# On the biaxial strain in the (0001) plane required for a prescribed volume per atom of BN (P6_3/mmc)

Calculations with GFN1-xTB in tblite are used to find the biaxial strain in the (0001) plane at which the volume per atom of BN (P6_3/mmc) is 9.35 Å³, within 0.02 Å³. The set of settings at which runs are possible is limited to -1.5, -0.75, 0, +0.75 and +1.5 %.

The search begins at 0 %, where the value is 9.19 Å³. The current value is too low. It is known that stretching a crystal usually gives it more volume. The search therefore moves to +0.75 %, which yields 9.31 Å³.

The value moved towards the target but not far enough. Continuing in the same direction, the run at +1.5 % gives 9.42 Å³. The search ends without a suitable setting. Although 9.35 Å³ lies between the results for the adjacent settings +0.75 % and +1.5 %, both fall outside the tolerance. The nearer result is that for +0.75 %, 9.31 Å³, and a straight line between the two reaches the target at about +1.02 %.